The search covers 11 crystals of space group Cm, looking for an effective electron mass of 0.50 mₑ within 0.02 mₑ. I calculated the effective electron mass for one candidate at a time, with PBE in SIESTA. For the crystal structures, a relaxation with another method, PBEsol, was done first.

The table below lists the band gap for each candidate, as known from earlier calculations.

| candidate | band gap (eV) |
|---|---|
| HfGe5N4O6 | 1.41 |
| ZrSn2Pb3O9 | 2.92 |
| AlGa5N6 | 2.37 |
| Y2AlGaN4 | 1.39 |
| Ga5InP6 | 1.54 |
| Sc2SiGeO7 | 4.45 |
| Y2AlGaAs4 | 0.50 |
| InB5N6 | 0.66 |
| AlGaIn6N8 | 0.55 |
| Y2AlGaP4 | 0.87 |
| YSc2In3N6 | 1.12 |

Among crystals of space group Cm, a larger band gap has mostly gone with a larger effective electron mass in earlier results. I used that to guide the choice.

Starting with Y2AlGaN4, the calculated effective electron mass is 0.20 mₑ.

That is too low, so the next candidate should have a larger band gap: Ga5InP6, with a band gap of 1.54 eV. It gives 0.15 mₑ.

The rule of thumb did not hold for Ga5InP6, whose value moved away from the target. The band gap is only part of the picture, and the search goes on. Since the value falls short, the next candidate is AlGa5N6, whose band gap of 2.37 eV is larger. The result is 0.20 mₑ.

The result is below the target. I therefore moved to a crystal with a larger band gap, namely ZrSn2Pb3O9 (2.92 eV), which gives 0.51 mₑ.

This is close enough to the target of 0.50 mₑ, so the search ends here, after four runs.